This section searches 14 crystals that contain nitrogen for one with a band gap of 4.390 eV. A deviation of 0.100 eV is allowed. Each candidate is calculated separately with PBE in VASP. A relaxation with PBEsol was done first. The calculations here use the resulting structures. The following table gives the mean atomic mass of each candidate, which is already known.

| candidate | structure | mean atomic mass (u) |
|---|---|---|
| Hf2Nb2AlN5 | I4/mmm | 64 |
| B2PN | P3m1 | 17 |
| SiGeN2O | Cm | 29 |
| CaZn2SbN | Pmmm | 61 |
| Si2CN4 | Aea2 | 18 |
| Sc3InN4 | C2/c | 38 |
| Hf2TiN3 | P-3m1 | 74 |
| ZrHfSi4N8 | Pm | 35 |
| Ti3Nb2WN6 | Cmmm | 50 |
| Al3InN4 | P3m1 | 31 |
| YScAlN3 | I4mm | 34 |
| Sc3Al2GaN6 | C2/m | 29 |
| Ti4Sn2CN | P-3m1 | 57 |
| Sc2AlGa3N6 | P31m | 34 |

Among crystals that contain nitrogen, a higher mean atomic mass mostly goes with a smaller band gap. This is known from earlier results. It helps us choose the next candidate.

First, SiGeN2O is calculated. The result is 3.473 eV. This result is too low. So the next candidate should have a lower mean atomic mass. I chose Si2CN4, with a mean atomic mass of 18 u. It gives 4.374 eV. The target of 4.390 eV is met within the tolerance. The search over crystals took two runs.